For AlB3N4 (C2/m), the question is what biaxial strain in the (001) plane gives an in-plane stress of -6.19 GPa, within 0.50 GPa. Runs at different settings were calculated in the unnamed plane-wave code with rVV10. No settings other than -1, -0.5, +0.5 and +1 % can be used in the calculations.

The first run, at -0.5 %, gives -2.84 GPa.

At this stage the value is too high. Since more stretching needs more tensile stress, the search moved to -1 %, and the calculation there gave -5.90 GPa.

The result is within the tolerance, so the search is complete after two runs.